At which share of Ge replaced by Si does the volume per atom of GeSn (I-4m2) come to 26.9 Å³? The answer is found by calculations with PBEsol in GPAW 26.7.0. A deviation of up to 0.1 Å³ is accepted. The available settings are limited to 0, 33.3, 66.7 and 100 %.

The starting setting is 0 %. The calculated value there is 28.6 Å³. The first run used the setting at one end of the range, and its value is too high. Only settings on one side of it remain. The next run uses 66.7 %. It gives 27.3 Å³. A linear estimate from the last two runs puts the target near 87 %. The closest setting that can be used is 100 %. It gives 26.6 Å³. For 66.7 % and 100 %, the two results lie on opposite sides of 26.9 Å³. These settings are neighbours, so no setting in between can be tried. Neither result is within the tolerance. The closer one is 26.6 Å³, from 100 %. Linear interpolation gives an estimate of about 86 %.